### Search among phosphorus-doped crystals for a target substitution energy

Using UPET 0.3.1 and PET-OMAD-S+D3(BJ), the substitution energy is calculated for candidates from a set of 14 phosphorus-doped crystals, one at a time, until a value within 0.080 eV of 0.736 eV is found. Earlier calculations give the following values of change in volume per atom for the candidates.

```
candidate,crystal structure,defect,change in volume (%)
Hg4Te3S,P-43m,"P-doped, cell of 32 atoms",-2.324
Ga2In2TeSe3,Cm,"P-doped, +1% biaxial strain in the (100) plane, cell of 32 atoms",-0.918
Sb4Te3Se3,P-1,"P-doped, cell of 30 atoms",-1.539
ZnTe,wurtzite,"P-doped, cell of 36 atoms",-1.871
WSeS,P3m1,"P-doped, cell of 48 atoms",-0.089
MgSiAs2,I-42d,"P-doped, cell of 32 atoms",-0.681
HfSe2,CdI2 type,"P-doped, −0.75% biaxial strain in the (0001) plane, cell of 27 atoms",-0.425
Sb2Te2S,P3m1,"P-doped, cell of 45 atoms",-0.733
Al2Ga3SbAs4,R3m,"P-doped, cell of 30 atoms",-0.801
MgZn5Te3S3,P3m1,"P-doped, cell of 36 atoms",0.100
WS2,P6_3/mmc,"P-doped, cell of 24 atoms",-0.036
GaIn2As3,I-4m2,"P-doped, cell of 30 atoms",-0.753
SiC,Cmc2_1,"P-doped, +2% biaxial strain in the (11-20) plane, cell of 32 atoms",1.552
Mo2SeS3,P3m1,"P-doped, cell of 24 atoms",-0.249
```

In earlier results for phosphorus-doped crystals, crystals with a larger change in volume per atom mostly also had a higher substitution energy, and this is used to direct the search.

The search begins with P-doped Mo2SeS3, which gives 1.474 eV.

The value is too high. P-doped Sb4Te3Se3, with its smaller change in volume per atom of -1.539 %, is calculated next and yields 0.915 eV.

Joining the last two results by a straight line gives a change in volume per atom of about -1.952 % for the target. The closest candidate left is P-doped ZnTe, at -1.871 %, which yields 0.680 eV.

The search is complete: the crystal sought has been identified after three runs.